We search 16 crystals that contain yttrium for one with a band gap of 1.108 eV within 0.200 eV, calculating the band gap with PBEsol in GPAW for one candidate at a time. The calculations start from structures relaxed with PBE.

Each candidate's mean atomic mass, known in advance, appears in the table below.

| candidate | structure | mean atomic mass (u) |
|---|---|---|
| Y2ScAlO6 | R-3 | 34.57 |
| BaCaYAsO6 | F-43m | 43.72 |
| YAl3N4 | Cmmm | 28.23 |
| LaYScAlO6 | R3 | 39.57 |
| Y2ScInN4 | Pmmm | 49.20 |
| YB2 | P6/mmm | 36.84 |
| YIn4N5 | Immm | 61.82 |
| Y2InN3 | Immm | 55.78 |
| LaYAl2O6 | P-3m1 | 37.78 |
| Y3Sc2GaN6 | P3m1 | 42.53 |
| LaYGa2O6 | R32 | 46.33 |
| YPO4 | I4_1/amd | 30.65 |
| Y2GeS4 | I-4m2 | 54.10 |
| LaYRu4P4 | C2/m | 75.60 |
| YCoGe5 | P4/mmm | 73.00 |
| LaLu2YO6 | R32 | 67.38 |

Among crystals that contain yttrium, a higher mean atomic mass mostly goes with a smaller band gap in earlier results. We use this trend to choose the next candidate.

We start with LaYGa2O6, whose band gap comes out at 3.428 eV.

This is too high, so we turn to a crystal with a higher mean atomic mass: YIn4N5, with 61.82 u, gives 0.000 eV.

The last two results place the target at a mean atomic mass of about 56.81 u on a straight line. Nearest among the remaining crystals is Y2InN3 (55.78 u), which gave 1.221 eV.

This crystal meets the requirement, and no further candidates need checking.